At which share of O replaced by F does the gap between filled and empty levels of Li3BiO4 (P2/c) come to 0.89 eV? The answer is found by calculations with HSE06 in VASP 6.6.1. A deviation of up to 0.08 eV is accepted. r2SCAN was used for an earlier relaxation of the crystal structures. Calculations are restricted to the settings 0, 4.17, 6.25 and 12.5 %.

The starting setting is 12.5 %. The calculated value there is 0.72 eV. With 4.17 %, the second run gives 1.14 eV. It is chosen because the first run, made at the end of the range, gave a value that is too low. Only one side of the range was left to search.

The linear estimate through the two latest points is 9.1 %. Rounded to an available setting, this is 6.25 %. The calculation there gives 0.93 eV. The result is close enough to the target. The search finishes after three runs.